Let me now determine at which biaxial strain in the (0001) plane the in-plane stress of SiO2 (P6_422) equals 2.3 GPa to within 0.2 GPa. I calculate it with PBEsol, running GPAW 26.7.0. My calculations are limited to the following settings: -1.6, -0.8, +0.8 and +1.6 %.

I begin at -1.6 %, which gives -2.2 GPa.

So far the result is too low, and I know that more stretching needs more tensile stress. That points me to -0.8 %. It gives -1.1 GPa.

If the value changed linearly, the target would be reached at about +1.67 %. The closest available setting is +1.6 %. It gives 2.2 GPa.

This is close enough to the target of 2.3 GPa, and the search ends after three runs.